Goal: a volume per atom of 34.4 Å³ for Cs2BaPbCl6 (P4/mmm), within 0.3 Å³, by choosing the pressure. Method: PBE, run in VASP. Runs are available only at 0, 2, 4 and 6 GPa.

We begin at 0 GPa. The result is 41.1 Å³. So far the value is too high. We know that pressure lowers the volume per atom. The search therefore moves to 4 GPa. The result is 35.4 Å³. Right direction, not yet far enough. The run at 6 GPa yields 33.7 Å³. The search ends without a match. Settings 4 GPa and 6 GPa sit next to each other. Their results enclose 34.4 Å³. Neither is close enough. The best run is 6 GPa, giving 33.7 Å³. A linear estimate places the target at about 5.2 GPa.